## Setting the lattice parameter c of SrTiO3 (Amm2) by means of the pressure

Calculations with UPET at the PET-MAD-S 1.6+D3(BJ) level were used to find the pressure for which the lattice parameter c of SrTiO3 (Amm2) lies within 0.003 Å of 5.477 Å. Only a fixed set of settings could be run, namely 0, 1.5, 3, 4.5 and 6 GPa.

My first calculation was made at 0 GPa and gave 5.509 Å. It is known that pressure usually shortens the lattice parameters. Because the current value was too high, this pointed to 1.5 GPa as the next setting, and the run there gave 5.491 Å. From a straight line through the previous two runs, I estimated about 2.7 GPa. The nearest setting available was 3 GPa, where the value came out as 5.477 Å. With this value inside the tolerance, I ended the search, having made three runs.